### Finding the share of O replaced by S that gives Si2SnO6 (C2) a chosen lattice parameter b

For Si2SnO6 (C2), we look for the share of O replaced by S at which the lattice parameter b equals 4.7876 Å within 0.0400 Å. Each run uses PBE+D3 in SIESTA. Our calculations admit no settings other than 0, 50, 83.3 and 100 %.

At 100 %, the starting point, the calculation yields 5.6426 Å. With the first run at the outermost setting and its value too high, all remaining settings lie on a single side. The calculation therefore continues with 50 %, which yields 5.4252 Å.

The last step goes the right way but not far enough, so we move on to 0 %. It gives 4.7906 Å. Here the result reaches the target of 4.7876 Å within the tolerance, and the search ends.

All runs from the preceding discussion appear in the table below in the order of their execution.

```
share replaced (%)   b (Å)
100                 5.6426
50                  5.4252
0                   4.7906
```